The question is at which biaxial strain in the (001) plane the mean nearest-neighbour distance of Si3Ge (Pmn2_1) reaches 2.3886 Å, within 0.0010 Å. Calculations with MACE-MPA-0 in MACE answer it. Runs could be performed at -1.5, -0.75, 0, +0.75 and +1.5 % and at no other settings.

The initial run at -0.75 % yields 2.3711 Å.
The value so far is too low. Since stretching a crystal usually moves its atoms apart, the next setting is 0 %, which gives 2.3769 Å.
A linear estimate from the last two runs puts the target near +1.51 %. The closest setting available is +1.5 %, which gives 2.3887 Å.
This is close enough to the target, and three runs suffice.

The table below summarizes every run, arranged in the sequence in which it was performed.

```
strain (%)  mean nearest-neighbour distance (Å)
-0.75                                    2.3711
0                                        2.3769
1.5                                      2.3887
```